# Search over biaxial strain in the (0001) plane for a chosen mean nearest-neighbour distance of LaPd2 (P6/mmm)

At which biaxial strain in the (0001) plane does the mean nearest-neighbour distance of LaPd2 (P6/mmm) come to 2.7927 Å, within 0.0040 Å? This was determined from PBE calculations in SIESTA. The available settings are limited to -2, -1, 0, +1 and +2 %.

A first calculation was made at 0 %, giving 2.8328 Å.

The value so far is too high. Since stretching a crystal usually moves its atoms apart, the next run uses −1 %, which gives 2.8137 Å.

From a straight line through the two most recent results, the target should be met near −2.1 %. The run was made at −2 %, the nearest possible setting, giving 2.7938 Å.

This falls within the tolerance, so the search is complete after three runs.